This part records a search among 10 crystals of three elements for a longitudinal speed of sound of 3.56 km/s, within 0.10 km/s. Each candidate was calculated on its own with PET-OMat-S in UPET. Each candidate is listed below with its mean atomic mass, known in advance.

```
candidate,structure,mean atomic mass (u)
TiNiSi4,R-3m,36
Fe3PdPt3,R3,123
Ti3NbSi4,Pmm2,44
CsBaSb4,Pm,126
In6As5P,Cm,91
Ni2SiGe,Pmm2,55
VAu4O4,I-42m,100
NbSiC2,R3m,36
Al3AsP2,I-4m2,36
ZrSn3S8,R-3m,59
```

For crystals of three elements, the earlier data suggest a pattern: the mean atomic mass and the longitudinal speed of sound mostly move in opposite directions. So when I needed a lower longitudinal speed of sound, I looked at candidates with a higher mean atomic mass.

For the first candidate, Ni2SiGe, I obtained 5.43 km/s. Since the result was too high, the next candidate needed a higher mean atomic mass. I chose In6As5P, with 91 u, and got 4.05 km/s. The last two results place the target at a mean atomic mass of about 104 u on a straight line. Nearest among the remaining crystals is VAu4O4 (100 u), which gave 3.40 km/s. After three runs, I stopped the search without a match. Judging from the results so far and the rule that guided the search, the wanted crystal should have a mean atomic mass between 91 u and 100 u, but none of the untried candidates lies in that range. The closest result was that of VAu4O4, at 3.40 km/s.